For Cu3Pt (Cu3Au type), a mean nearest-neighbour distance of 2.586 Å is wanted, with a tolerance of 0.001 Å. The pressure is changed from run to run, and the mean nearest-neighbour distance is calculated each time with PET-OMAD-S in UPET. Runs are restricted to a fixed set of settings, namely 0, 1.5, 3 and 4.5 GPa.

To begin with, a calculation is made at 0 GPa. It gives 2.592 Å. The result obtained so far is too high. This can be corrected by using the fact that pressure usually brings the atoms closer together. On that basis 1.5 GPa is chosen, giving 2.586 Å. The difference from the target, 2.586 Å, is now within the tolerance, so the search can be ended.